Selecting from crystals that contain nickel by maximum atomic spin moment

Among 12 crystals that contain nickel, we seek one with a maximum atomic spin moment of 0.733 μB ± 0.100 μB, computing candidates in turn with WC using FLEUR MaX-R8.1. The calculations use structures previously relaxed with PBEsol.

Each candidate's density of states near the Fermi level, taken from earlier calculations, is listed in the table.

| candidate | structure | DOS within 0.2 eV of the Fermi level (states/eV per atom) |
|---|---|---|
| CoNiPtRu3 | P4mm | 1.34 |
| MnNi2Sb | P6_3/mmc | 0.61 |
| CoNi | R-3m | 1.07 |
| Co3Ni3PtW | P-4m2 | 1.07 |
| Ni2PdPt | C2/m | 1.47 |
| MnCoNiPt | Imma | 1.27 |
| FeCoNiPt | P4/mmm | 0.80 |
| MnGaNi2 | Heusler | 0.68 |
| FeCoNi | Imm2 | 1.13 |
| FeNi2 | I4/mmm | 0.82 |
| Co3Ni3CuPt | P-4m2 | 1.15 |
| Ni3Pt | Cu3Au type | 1.62 |

The choice is guided by earlier results for crystals that contain nickel: those with a higher density of states near the Fermi level mostly have a smaller maximum atomic spin moment.

1. First, CoNi is calculated: 1.657 μB.
2. The value is too high. CoNiPtRu3, with a higher density of states near the Fermi level (1.34 states/eV per atom), gives 0.905 μB.
3. Linear estimation suggests a density of states near the Fermi level of about 1.40 states/eV per atom. Among those left, Ni2PdPt (1.47 states/eV per atom) is closest, with a result of 0.792 μB.

This is the crystal sought, found after three runs.